Among 10 crystals of space group Pm, I searched for one whose band gap equals 0.5 eV to within 0.1 eV, using LDA calculations in Quantum ESPRESSO, one candidate at a time. Before these calculations, I relaxed all structures with r2SCAN.

The following table lists the mean atomic mass of each candidate, which was known before the search.

| candidate | mean atomic mass (u) |
|---|---|
| AlGaIn2As2N2 | 63.0 |
| Ge2SiN4 | 32.8 |
| Ta2W2Si5Ge3 | 90.7 |
| ZnAl2SnN4 | 36.8 |
| AlGa4In3N8 | 47.6 |
| AlGa4In3As8 | 78.1 |
| AlGa4In3Sb8 | 101.5 |
| SiSn5N8 | 52.4 |
| HfTiCN | 63.1 |
| AlGa4In3P8 | 56.1 |

I picked the next candidate using a trend seen in earlier results for crystals of space group Pm, where those with a higher mean atomic mass mostly have a smaller band gap.

1. For the first candidate, AlGa4In3As8, the calculation gives 0.0 eV.
2. Since the result falls short of the target, the next candidate has a lower mean atomic mass. I took HfTiCN (63.1 u) and obtained 0.0 eV.
3. To raise the result, I turned to SiSn5N8, which has a lower mean atomic mass of 52.4 u. Its result is 0.5 eV.

With this result, the crystal meets the target value 0.5 eV, and no further candidates were needed.